This search seeks the shear strain between [110] and [001] for which GaAs (zinc blende) has a minimum direct gap of 1.268 eV, with a tolerance of 0.010 eV. Each run is an HSE06@PBE calculation performed in GPAW. Structural relaxation was carried out beforehand with a different method, PBEsol. Within this study, a crystal can be evaluated at 0, +1.5, +3 and +4.5 % only.

The first run, at +4.5 %, gives 1.014 eV. The initial calculation was made at an extreme setting and produced a value below the target. This leaves only settings on one side, and the search proceeds to +1.5 %, for which the result is 1.198 eV. A straight line through the last two results reaches the target at about +0.4 %. The nearest available setting, 0 %, gives 1.264 eV. This value satisfies the tolerance, and the search therefore ends.